To find the pressure that brings the volume per atom of SnS (Cmcm) to 17.3 Å³ (within 0.6 Å³), a series of PBE+D3(BJ) calculations was run in the unnamed plane-wave code. Runs are available only at -2, -1, 0, 3, 7, 15, 30, 75 and 100 GPa.

Starting at 100 GPa yields 13.1 Å³. The value so far is too low. Since pressure lowers the volume per atom, the next run moves to 7 GPa, which gives 20.8 Å³. A straight line through the last two runs reaches the target at about 49.3 GPa. The nearest available setting is 30 GPa, which gives 17.2 Å³. The result meets the target (17.3 Å³) within tolerance. Search complete.

Each run discussed so far appears in the following table, listed in the order it was made.

| pressure (GPa) | volume per atom (Å³) |
|---|---|
| 100 | 13.1 |
| 7 | 20.8 |
| 30 | 17.2 |